**Target mean nearest-neighbour distance of SiGeSn2 (P3m1): scan over pressure**

The aim was to find the pressure at which the mean nearest-neighbour distance of SiGeSn2 (P3m1) reached 2.58 Å, within 0.01 Å. This was answered with PET-OMat-S calculations in UPET. Runs were possible only at the following settings: 0, 1.5, 3 and 4.5 GPa.

A first run at 3 GPa gave 2.60 Å. Because pressure usually brings the atoms closer together and the value so far was too high, the setting 4.5 GPa was tried next. It gave 2.58 Å. This was close enough to 2.58 Å, and the search was closed after two runs.